**Matching a wanted volume per atom within a set of crystals of space group Cm**

Here we search 13 crystals of space group Cm for a volume per atom of 12.051 Å³, allowing 0.600 Å³. The calculations use PET-MAD-S 1.6+D3(BJ) in UPET and treat one candidate at a time. Each candidate comes with a known mean atomic mass, listed here.

| candidate | mean atomic mass (u) |
|---|---|
| GeSnBi4Se8 | 118.50 |
| Bi6Te3Se4S2 | 134.45 |
| W2Se3S | 106.11 |
| Al5InAs2P4 | 43.62 |
| Hf4PtSe2S8 | 88.23 |
| Cd2SbPS6 | 56.99 |
| AlGa2BP4 | 37.64 |
| Ga3TeSe2 | 82.45 |
| YInN2 | 57.94 |
| Bi2Sb2Se3S3 | 99.46 |
| YSc5InN7 | 37.61 |
| Zn3TeSeS | 72.46 |
| ZrSnSe3S | 79.82 |

For crystals of space group Cm, earlier results suggest a simple trend: the mean atomic mass and the volume per atom tend to rise together, so a higher mean atomic mass mostly means a larger volume per atom. We let this trend guide the search.

The first candidate is GeSnBi4Se8, and its volume per atom comes out as 27.841 Å³. We are above the target, and a crystal with a lower mean atomic mass comes next: AlGa2BP4, at 37.64 u. Its result is 17.693 Å³. That lies above the target, so we look for a lower mean atomic mass. The choice is YSc5InN7, whose mean atomic mass is 37.61 u, and the result is 11.828 Å³. This is close enough to the target, so we have found the crystal in question.